### Searching crystals of two elements for a target longitudinal speed of sound

We search 11 crystals of two elements for one with a longitudinal speed of sound of 3.241 km/s within 0.200 km/s, calculating the longitudinal speed of sound with MACE-MPA-0 in MACE for one candidate at a time.

Earlier calculations provide the mean nearest-neighbour distance for every candidate, as the following table shows.

<table>
<tr><th>candidate</th><th>structure</th><th>mean nearest-neighbour distance (Å)</th></tr>
<tr><td>ScN</td><td>rock salt</td><td>2.26</td></tr>
<tr><td>Ni5Pd</td><td>C2/m</td><td>2.48</td></tr>
<tr><td>Rh8Mo</td><td>I4/mmm</td><td>2.69</td></tr>
<tr><td>ThRu2</td><td>cubic Laves</td><td>2.87</td></tr>
<tr><td>PdPt3</td><td>Cu3Au type</td><td>2.80</td></tr>
<tr><td>Ac3La</td><td>Cu3Au type</td><td>3.94</td></tr>
<tr><td>AlAs</td><td>Pa-3</td><td>2.45</td></tr>
<tr><td>InP</td><td>rock salt</td><td>2.76</td></tr>
<tr><td>Co2Cu</td><td>I4/mmm</td><td>2.46</td></tr>
<tr><td>Fe2Ni3</td><td>R-3m</td><td>2.52</td></tr>
<tr><td>IrRu5</td><td>R32</td><td>2.67</td></tr>
</table>

The choice follows a trend from earlier results for crystals of two elements: those with a larger mean nearest-neighbour distance mostly show a lower longitudinal speed of sound. A first calculation for AlAs gives 5.289 km/s. This is too high, so we turn to a crystal with a larger mean nearest-neighbour distance: PdPt3, with 2.80 Å, gives 4.056 km/s. The last two results place the target at a mean nearest-neighbour distance of about 3.03 Å on a straight line. Nearest among the remaining crystals is ThRu2 (2.87 Å), which gave 3.902 km/s. The value exceeds the target, and we choose Ac3La, whose mean nearest-neighbour distance is larger at 3.94 Å. It gives 2.598 km/s. Search terminated without result. From the results so far and the search rule, the sought crystal should have a mean nearest-neighbour distance between 2.87 Å and 3.94 Å. None of the untried candidates falls in this interval. Closest value obtained: 2.598 km/s, for Ac3La.